The aim is to find the strain along [001] under uniaxial stress at which the volume per atom of ZrSnS4 (P2/m) reaches 22.481 Å³, within 0.020 Å³. This is determined with PBE+D3(BJ) calculations in VASP. Runs are available at -2, -1, 0, +1 and +2 % and at no intermediate or further settings.

A first run at 0 % results in 22.255 Å³. Because stretching a crystal usually gives it more volume, a value that is too low indicates which side to search. The next setting was +1 %, and the result was 22.364 Å³. The straight line through the two most recent results crosses the target at about +2.1 %. At +2 %, the nearest setting available, the result is 22.469 Å³. Since this is close enough to 22.481 Å³, the search is complete.